Question: which of these 14 crystals of space group Cm reaches an effective hole mass of 0.38 mₑ, within 0.02 mₑ? I answer it by calculating candidates one by one with r2SCAN in the unnamed plane-wave code. The table below shows the band gap for every candidate, taken from earlier calculations.

```
candidate     band gap (eV)
In5BP6                 0.91
SnPI                   0.53
Sc3AlGa2N6             2.62
Zn2TeSe                1.57
Al2GaBSb2As2           0.46
Ga4Te2Se3S             2.08
GaBP2                  1.21
HfTi2Pb3O9             2.57
GaCd2AgSeS3            1.31
AlGa4InAs6             1.00
Sc2GaIn2N5             2.13
Al3Ga2InP6             1.79
MgVPO6                 2.52
Zn4Cd2Se3S3            1.59
```

I choose using a trend from earlier results for crystals of space group Cm: where the band gap is larger, the effective hole mass is mostly larger as well.

My first choice is Sc2GaIn2N5, which gives 0.49 mₑ.

The result is above the target. Next I try Al3Ga2InP6, whose band gap is smaller (1.79 eV), and obtain 0.37 mₑ.

This is the crystal I was looking for, found after two runs.